Using rev-vdW-DF2 in VASP, candidates from 13 crystals of three elements are calculated one after the other until one has a density within 0.20 g/cm³ of 5.98 g/cm³.

Known mean atomic mass for all candidates:

```
candidate            mean atomic mass (u)
TeH2O4 (P2_12_12_1)                 27.66
ReSnSe4 (P2/m)                     103.47
InBN2 (R32)                         38.41
Co2PtSi6 (P-3m1)                    53.50
TaMo3S8 (Imm2)                      60.44
Zr2SnTe6 (P-3m1)                   118.53
TaMoTe4 (P-3m1)                    131.22
Ge3SnSe4 (P-1)                      81.56
Ge2SnC3 (P3m1)                      50.00
TiBiO3 (P4mm)                       60.97
Y2ZnS4 (spinel)                     53.06
ZnSnO2 (Pmm2)                       54.02
MoTeS (Pm)                          85.20
```

Earlier results for crystals of three elements show that those with a higher mean atomic mass mostly have a higher density. This guides the choice among the candidates. First candidate: InBN2, with a density of 4.96 g/cm³. Since this falls short, a candidate with a higher mean atomic mass is chosen: TiBiO3 (60.97 u), which returns 7.83 g/cm³. The two most recent results, joined by a straight line, point to a mean atomic mass of roughly 46.43 u. Ge2SnC3, with 50.00 u, is the nearest remaining candidate, and its calculation gave 6.01 g/cm³. That matches the target within tolerance, and the search ends with this crystal.